Using r2SCAN in the unnamed code, we calculate the band gap of 10 crystals that contain scandium one by one until one comes within 0.200 eV of 2.264 eV.

From previous calculations, we already know the volume per atom of every candidate. They are listed below.

| candidate | volume per atom (Å³) |
|---|---|
| LuSc3Al2Ga2O12 (R3) | 10.3 |
| Sc2PSe (R-3m) | 19.6 |
| MgScGe (P6_3/mmc) | 18.9 |
| ScInSi2O7 (C2) | 11.8 |
| YScTa2O8 (C2) | 11.6 |
| Sc3TiN4 (Pm-3m) | 10.8 |
| ScTe (NiAs type) | 25.7 |
| Sc2Al2InN5 (C2/m) | 10.5 |
| ScAuO2 (R-3m) | 13.8 |
| ScAl5N6 (P3m1) | 11.0 |

To choose among the candidates, we lean on earlier results for crystals that contain scandium. In those, a larger volume per atom mostly came with a smaller band gap.

We start with YScTa2O8, which gives 4.367 eV. The result is above the target, so we move to a larger volume per atom and try Sc2PSe, at 19.6 Å³. It gives 0.000 eV. A straight line through the last two results puts the target at a volume per atom of about 15.5 Å³. Of the candidates left, ScAuO2 comes nearest (13.8 Å³), and it gives 2.217 eV. This is close enough to the target of 2.264 eV, so the search ends with this crystal after three runs.